Matching a wanted electronic permittivity across crystals that contain gallium

Which of 10 crystals that contain gallium reaches an electronic permittivity of 8.218, within 0.200? To answer this, the electronic permittivity is computed with PBE in the unnamed plane-wave code for one candidate at a time.

Each candidate's band gap has been calculated before, and the table below summarizes these results.

```
candidate           band gap (eV)
Al2Ga3BP6 (Cm)                1.2
Ga3PN2 (Cmc2_1)               1.6
YScGa2N4 (Cm)                 1.3
Al2Ga3InN6 (P-4m2)            1.4
Y2Al2GaInN6 (P1)              2.3
Sc2AlGaN4 (Cm)                1.0
YGa5N6 (P3m1)                 1.5
AlGa5N6 (Cm)                  2.0
ScGa2InN4 (Pm)                1.5
AlGa5P6 (P3m1)                1.4
```

The choice is guided by earlier results for crystals that contain gallium, where the electronic permittivity is mostly lower when the band gap is larger.

1. The first calculation, for YScGa2N4, yields 9.720.
2. With the last result too high, Ga3PN2 is chosen next for its larger band gap of 1.6 eV. Its calculation gives 8.156.

This crystal satisfies the target within the tolerance, which ends the search after two runs.